The aim is to identify, among 10 crystals of space group P-4m2, one with a minimum direct gap of 3.1 eV within 0.1 eV, and to this end the candidates are calculated one at a time with G0W0@PBE in ABINIT 10.8.3. The crystal structures used in these calculations had previously been relaxed with PBE.

The mean atomic mass of each candidate is already known and is listed in the table below.

```
candidate	mean atomic mass (u)
MgZnS2	38
ZrHfSe4	98
ScGaN2	36
Zn2TeS	73
HfTiO4	48
MgZnO2	30
MgZnTe2	86
MgZnSe2	62
YNbO4	41
HfSnO4	60
```

Earlier results for crystals of space group P-4m2 show that those with a higher mean atomic mass mostly have a smaller minimum direct gap, and this trend guides the choice of candidates.

Starting with MgZnSe2, the calculation gives a minimum direct gap of 2.7 eV. The result lies below the target, so the next candidate should have a lower mean atomic mass. This is HfSnO4, whose mean atomic mass is 60 u, and it yields 3.1 eV. It follows that this is the crystal being looked for, found after two runs.